### Exercise: setting the volume per atom of ZrTiN2 (P-6m2) by changing the biaxial strain in the (0001) plane

The goal is to find the biaxial strain in the (0001) plane that brings the volume per atom of ZrTiN2 (P-6m2) to 11.08 Å³, with a tolerance of 0.03 Å³. Each run is an SCAN calculation in VASP. Keep in mind that runs exist for -1.5, -0.75, 0, +0.75 and +1.5 % only.

At 0 %, the first calculation gives 10.79 Å³.

The current value is too low. We know that stretching a crystal usually gives it more volume. That points to +0.75 % as the next setting, and it gives 10.92 Å³.

A linear estimate based on the last two runs points to about +1.67 %. We take the nearest available setting, +1.5 %, which gives 11.06 Å³.

That is close enough to the target of 11.08 Å³, and we stop after three runs.

To keep track, every run mentioned above is listed here in the order in which it was made.

```
strain (%),volume per atom (Å³)
0,10.79
0.75,10.92
1.5,11.06
```